The question considered here is which of 16 crystals of space group R3 reaches a mean nearest-neighbour distance of 2.08 Å to within 0.03 Å. Calculations in the unnamed plane-wave code with PBEsol address it, candidate by candidate.

The table below gives the mean atomic mass of the candidates, known before the search begins.

```
candidate    mean atomic mass (u)
CoNi3Sn4                    88.73
Ti3AlO6                     26.66
AlGa4InN6                   42.06
ScGaO3                      32.54
AlGa4InAs6                  72.52
La2GaInO6                   55.84
AlGa4InP6                   50.54
Mn2FeAgO6                   36.96
Zn4Si3GeO12                 30.52
ScGa5N6                     39.80
LiTaNbAgO6                  48.47
Mn2FeAuO6                   45.87
ScAl2RuO6                   29.60
Si13Sn                      34.56
AlGa4InSb6                  95.94
Pd4Te7Se                   116.49
```

Earlier results for crystals of space group R3 show that those with a higher mean atomic mass mostly also have a larger mean nearest-neighbour distance. This tendency guides the choice of candidates here.

1. As the first candidate, AlGa4InAs6 is calculated, yielding a mean nearest-neighbour distance of 2.46 Å.
2. To lower the result, a candidate with a lower mean atomic mass is selected, namely ScGa5N6 (39.80 u). It yields 1.96 Å.
3. Linear estimation from the two latest results indicates a mean atomic mass of about 47.65 u. Of those remaining, LiTaNbAgO6 (48.47 u) is the nearest, and it gives 1.97 Å.
4. The result is below the target, which points to a crystal with a higher mean atomic mass. For La2GaInO6, with a mean atomic mass of 55.84 u, the value obtained is 2.10 Å.

The deviation from the target lies within the tolerance. This crystal is accordingly the one sought, found after four runs.